Our aim is to tune the strain along [001] under uniaxial stress until the band gap of MgZn2SnO4 (Cm) equals 1.946 eV within 0.005 eV, with every step computed using HSE06@PBE in GPAW 26.7.0. It should be kept in mind that the geometries come from a prior relaxation with rev-vdW-DF2. For this question we are restricted to runs at 0, +1.5, +3 and +4.5 %.

At +1.5 %, the initial run gives a value of 1.982 eV. This is too high, and a single run does not tell us which way to move, so a second run is made at +3 %. It gives 1.946 eV. This lies within the tolerance of the target, so the search ends here.